This entry records a search among 10 crystals of space group P4/mmm for a mean nearest-neighbour distance of 2.754 Å, within 0.020 Å. I run PET-OMat-S in UPET for one candidate at a time.

Below are the candidates with their known mean atomic mass.

| candidate | mean atomic mass (u) |
|---|---|
| Mn2AuSi | 83.7 |
| Al4CuIr5 | 113.3 |
| TaRuPb2O6 | 79.2 |
| SrMgH4 | 19.3 |
| FeCo2Ni | 58.1 |
| ZrNbCN | 52.5 |
| Sr2CrCuO4 | 44.3 |
| CoNi | 58.8 |
| NbMo2 | 94.9 |
| Mn6PtRuN2 | 65.4 |

Among crystals of space group P4/mmm, a higher mean atomic mass has mostly gone with a larger mean nearest-neighbour distance in earlier results, so I let that guide which candidate to try.

The first run, on FeCo2Ni, gives 2.493 Å.

The result is too low. Next is NbMo2, whose mean atomic mass is higher at 94.9 u, and it gives 2.768 Å.

That matches the target of 2.754 Å, so the search ends here after two runs.